It was to be determined which of 14 crystals that contain gallium has an elastic constant C12 of 32 GPa within 4 GPa. Candidates were calculated one after the other using SevenNet 0.13.0 at the SevenNet-0 level.

The table below gives the volume per atom of each candidate, as obtained in earlier calculations.

```
candidate,volume per atom (Å³)
GaIn2Cu3Se6 (P-4m2),24.46
GaInS3 (P6_3/mmc),21.88
ZnGaAu (P-62m),17.63
GaAs (zinc blende),23.78
LiGaSn2O6 (R3),11.38
Mg3GaN (Pm-3m),16.41
Li2GaBC2 (P-6m2),9.69
La2AlGaO6 (R-3),11.66
Sc2GaInO6 (P-6m2),12.39
Y3GaN4 (R-3m),13.54
Ga4As3P (P-43m),22.92
Al3Ga2As5 (R3m),23.61
AlGaO3 (R3),9.79
Cr6GaBi (P-6m2),13.72
```

In earlier results for crystals that contain gallium, candidates with a larger volume per atom mostly showed a lower elastic constant C12. The search is directed accordingly.

For Ga4As3P, calculated first, the result was 49 GPa. Since the last result was too high, a candidate with a larger volume per atom was taken. For GaAs (23.78 Å³), 45 GPa was obtained. The value exceeds the target. Accordingly, GaIn2Cu3Se6, whose volume per atom is larger at 24.46 Å³, was calculated next and yielded 32 GPa. This crystal meets the tolerance and is recorded as the result of the search, which required three runs.